Finding a wanted formation energy among crystals that contain phosphorus

The aim is to find, among 10 crystals that contain phosphorus, a crystal whose formation energy is -0.482 eV/atom within 0.030 eV/atom. We use PET-MAD-S 1.6+D3(BJ) in UPET and calculate one candidate at a time. Earlier calculations give the volume per atom for every candidate, as listed here.

```
candidate	structure	volume per atom (Å³)
Al3As2P	Cm	21.8
ZnAlPS	R3m	19.7
Al4SbP3	P-43m	22.3
SnPI	Cm	30.8
AsPTe3	C2/m	26.9
Al4As3P	Pmm2	22.0
AlPS4	I222	24.6
AlGa3In3P7	R3m	22.3
Al3GaPN3	P6_3mc	12.6
Al6SbAs4P	C222	23.2
```

The choice is guided by a trend seen in earlier results for crystals that contain phosphorus: a larger volume per atom mostly means a higher formation energy.

First we calculate ZnAlPS and obtain -0.902 eV/atom. The result is below the target. Next is AlPS4, with a larger volume per atom of 24.6 Å³, which gives -0.763 eV/atom. Since the value is too low, we move to AsPTe3, which has a larger volume per atom (26.9 Å³). The result is 0.081 eV/atom. The search ends here without a match. Going by the results so far and the rule that guided the search, the crystal we want should have a volume per atom between 24.6 Å³ and 26.9 Å³, but none of the candidates we have not yet tried falls in that range. The closest result was that of AlPS4, at -0.763 eV/atom.